The question here is at which strain along [110] under uniaxial stress the Fermi velocity of Al2RhRu (P4/mmm) reaches 5.172 ×10⁵ m/s, to within 0.020 ×10⁵ m/s. We answer it with TPSS calculations in VASP 6.6.1. The structures themselves come from an earlier relaxation with PBE, not from the method used for the properties. The available settings are -2, -1, 0, +1 and +2 %. Any answer therefore has to be one of these values.

At 0 %, the starting point, the calculation yields 5.377 ×10⁵ m/s.

The value is above the target. With only one point we cannot yet say in which direction to move, so we try -2 % next and get 5.606 ×10⁵ m/s.

From a linear estimate based on the last two runs, about +1.8 % should reach the target. The closest setting available is +2 %, giving 5.158 ×10⁵ m/s.

The value is within the tolerance, which completes the search after three runs.